## Locating a target phonon-limited resistivity at 300 K among crystals that contain molybdenum

Which of 13 crystals that contain molybdenum has a phonon-limited resistivity at 300 K of 15.4 μΩ cm, within 0.6 μΩ cm, is determined with r2SCAN in the unnamed code, the phonon-limited resistivity at 300 K being calculated for one candidate at a time. The candidates are listed below together with their Drude plasma energy, taken from earlier calculations.

| candidate | structure | Drude plasma energy (eV) |
|---|---|---|
| TiAlMo2 | P4/mmm | 4.5 |
| Mo2SiP | P-6m2 | 4.4 |
| VMo2N3 | R32 | 6.0 |
| TaW2Mo3 | P4/mmm | 7.0 |
| TaNb2MoC2 | P3m1 | 4.1 |
| TiMoSi4 | C2/m | 4.8 |
| HfTaMo4 | Cmmm | 6.3 |
| Rh5Mo | P-62m | 5.3 |
| TiMoN | P3m1 | 5.0 |
| NbMoSi4 | P4/mmm | 3.7 |
| VMoN2 | P-6m2 | 4.3 |
| TiTaMo2 | Heusler | 7.8 |
| Pd5Mo | P-62m | 3.1 |

The choice is guided by earlier results for crystals that contain molybdenum, in which those with a higher Drude plasma energy mostly have a lower phonon-limited resistivity at 300 K.

A phonon-limited resistivity at 300 K of 16.9 μΩ cm is obtained for the first candidate, VMoN2. As the value is too high, TiAlMo2 is calculated next, its Drude plasma energy being higher at 4.5 eV. The result is 19.0 μΩ cm. For TiAlMo2, the value departs from the target against expectation. Evidently more than the Drude plasma energy matters, and further candidates are calculated. As the value is too high, TiMoN is calculated next, its Drude plasma energy being higher at 5.0 eV. The result is 19.6 μΩ cm. With TiMoN, the search moves away from the target despite the rule of thumb, indicating that the Drude plasma energy is not all that counts. Further candidates are considered. Since the target has been exceeded, VMo2N3 is chosen for its higher Drude plasma energy of 6.0 eV, and it gives 15.6 μΩ cm. This crystal matches the target of 15.4 μΩ cm, and the search is stopped.